We have 16 crystals of space group Pmc2_1 and want one whose longitudinal speed of sound is 5.539 km/s, give or take 0.080 km/s. The longitudinal speed of sound is calculated with UPET at the PET-OMat-S level, one crystal at a time. For every candidate we already know the mean atomic mass, as shown in the following table.

```
candidate  mean atomic mass (u)
PdIrGe2                     111
VCo4Si                       52
CoPdGe2                      78
VPdSi2                       53
TiWSi2                       72
Al2CoCu                      44
Ni2SiGe                      55
TiVO4                        27
VWGe4                        88
PtIrSi2                     111
TaSbO5                       55
SiGeSn2N4                    49
Al2SbAs                      63
NiIrGe2                      99
NiIrSi2                      77
ZrCoGe2                      74
```

Earlier results for crystals of space group Pmc2_1 show that those with a higher mean atomic mass mostly have a lower longitudinal speed of sound. We use this to guide our choice. Our first calculation is for VWGe4, and it gives 5.434 km/s. Since the value is too low, we look for a lower mean atomic mass. CoPdGe2 has 78 u, and its result is 4.906 km/s. The result for CoPdGe2 has moved away from the target, against the rule of thumb, so mean atomic mass is not all that counts. We carry on with the search. Since the value is too low, we look for a lower mean atomic mass. TaSbO5 has 55 u, and its result is 6.549 km/s. The last two results define a straight line that reaches the target at a mean atomic mass of about 69 u. TiWSi2, with 72 u, is the closest of the remaining crystals, and it gives 6.124 km/s. Since the value is too high, we look for a higher mean atomic mass. NiIrSi2 has 77 u, and its result is 5.559 km/s. This is close enough, so this crystal is our answer after five runs.